Target: a minimum direct gap of 2.67 eV for CdPb3O4 (single layer), within 0.01 eV. The setting to vary is the biaxial strain in its plane. All runs use HSE06@PBE in GPAW. Relaxation of the structures was done first, with rev-vdW-DF2. Only 0, +0.8, +1.6 and +2.4 % can be used. Other settings are not available for runs.

The search starts at +2.4 %. The result is 2.57 eV. Run one sat at the edge of the available settings. It came out too low. The remaining candidates all lie on one side. Next is +1.6 %. Its value is 2.62 eV.

A linear estimate from the last two runs points to about +0.80 %. The closest setting that can be used is +0.8 %. The result there is 2.67 eV. That is close enough to 2.67 eV. No further runs are needed.